Finding the biaxial strain in the (010) plane that gives Ag2HgSiTeSe3 (Cm) a target mean nearest-neighbour distance

The aim was a mean nearest-neighbour distance of 2.4551 Å for Ag2HgSiTeSe3 (Cm), to within 0.0010 Å, by adjusting the biaxial strain in the (010) plane. The calculations used HSE06 in VASP. Calculations can only be run at the following settings: -1.5, -0.75, 0, +0.75 and +1.5 %.

At 0 %, the calculation gives 2.4619 Å. At this point the result is too high. It is known that stretching a crystal usually moves its atoms apart, so the search moves to -1.5 %. This gives 2.4485 Å. A straight line through the last two runs reaches the target at about -0.76 %. The nearest available setting is -0.75 %, which gave 2.4546 Å. That is close enough to the target of 2.4551 Å, and the search concludes after three runs.